The aim of this search is to find the biaxial strain in the (010) plane at which the density of AlCuO2 (Pna2_1) reaches 4.533 g/cm³, within 0.006 g/cm³. Each setting is checked by a calculation with PBEsol in VASP 6.6.1. Runs are possible only at the following settings: 0, +1, +2 and +3 %.

The search begins at 0 %, where the calculation gives 4.662 g/cm³.

It is known that stretching a crystal usually lowers its density. With the value so far too high, the workflow continues on the side this indicates and calculates +1 %, which yields 4.619 g/cm³.

The linear estimate from the last two runs is about +3.0 %. Taking the nearest available setting, +3 %, the calculation gives 4.533 g/cm³.

The value is close enough to the target, and the workflow ends the search at this point.

Each run mentioned above appears in the table below, listed in the order of execution.

```
strain (%)  density (g/cm³)
0                     4.662
1                     4.619
3                     4.533
```